Which of 10 crystals of space group I4_1/amd that contain oxygen has a minimum direct gap of 4.831 eV, within 0.200 eV? Candidates are calculated one at a time with PBEsol using CP2K. Before these calculations, all structures had been relaxed with r2SCAN.

Each candidate has a known mean atomic mass. These values are listed here.

```
candidate  mean atomic mass (u)
ZrHfO4                    55.62
YPO4                      30.65
ZrO2                      41.07
Ag2PbO2                   90.99
InPO4                     34.96
BaAg2O2                   77.01
LuPO4                     44.99
SrAg2O2                   67.07
SrCu2O2                   49.34
CaAg2O2                   57.56
```

The choice of candidate relies on earlier results for crystals of space group I4_1/amd that contain oxygen. In those results, the minimum direct gap is mostly smaller where the mean atomic mass is higher.

The search starts with Ag2PbO2. The result is 1.113 eV. This lies below the target. Next is SrCu2O2, whose mean atomic mass is lower, at 49.34 u. Its result is 1.705 eV. The last result is too low. A lower mean atomic mass should help, so YPO4 (30.65 u) is calculated. It gives 5.933 eV. The last two results, joined by a straight line, suggest a mean atomic mass of about 35.52 u. InPO4 is nearest among those left, at 34.96 u. It gives 2.967 eV. Result: none found. The mean atomic mass sought lies between 30.65 u and 34.96 u, judging by the search rule and the data gathered. Every candidate inside that window has already been tried. The best result belongs to YPO4, at 5.933 eV.